Target density for ZrSe2 (R-3m), varying the biaxial strain in the (0001) plane

This search looks for the biaxial strain in the (0001) plane that brings the density of ZrSe2 (R-3m) to 5.32 g/cm³, within 0.01 g/cm³, using r2SCAN+D3(BJ) in VASP. We can run at -1.5, -0.75, 0, +0.75 and +1.5 %, nothing in between.

A first calculation at 0 % yields 5.26 g/cm³. Next run: -0.75 %, chosen because the value is too low and stretching a crystal usually lowers its density. It gives 5.32 g/cm³. With 5.32 g/cm³ at -0.75 %, the search ends after two runs.